I look among 8 crystals that contain tin for one with a minimum direct gap of 1.83 eV within 0.04 eV, calculating each candidate in turn with PBEsol in GPAW. I used structures that had been relaxed beforehand with r2SCAN+D3(BJ).

Each candidate's mean atomic mass is known beforehand and appears below.

| candidate | structure | mean atomic mass (u) |
|---|---|---|
| ZrPtSn2Se8 | P2/m | 96.3 |
| PtSn3Se2S6 | Cm | 75.1 |
| Pt2SnSe4S2 | C2 | 98.8 |
| MgSnO2 | Imma | 43.8 |
| TiSn2S6 | C2/m | 53.1 |
| Hf2SnS6 | C2/m | 74.2 |
| ZnSn3O4 | Pmm2 | 60.7 |
| ZrSn2S6 | C2/m | 57.9 |

In earlier results for crystals that contain tin, the minimum direct gap mostly falls as the mean atomic mass rises, so a higher mean atomic mass points to a smaller minimum direct gap. I picked candidates on that basis.

My first calculation is for ZrSn2S6 and gives 0.82 eV. To bring the value up, I pick MgSnO2, with a lower mean atomic mass (43.8 u), and get 1.85 eV. So this crystal is the one I was looking for, found after two runs.